Question: what biaxial strain in the (11-20) plane gives SiGe (P3m1) a mean nearest-neighbour distance of 2.3451 Å, within 0.0040 Å? The runs below use PBEsol as implemented in GPAW. Available settings: -3, -1.5, 0, +1.5 and +3 %. Calculations at other settings are not possible.

Starting at 0 %, I get 2.3866 Å. Result so far: too high. It is known that stretching a crystal usually moves its atoms apart, which points to −3 %. That run gives 2.3430 Å. This result lies within the tolerance of the target, and I stop after two runs.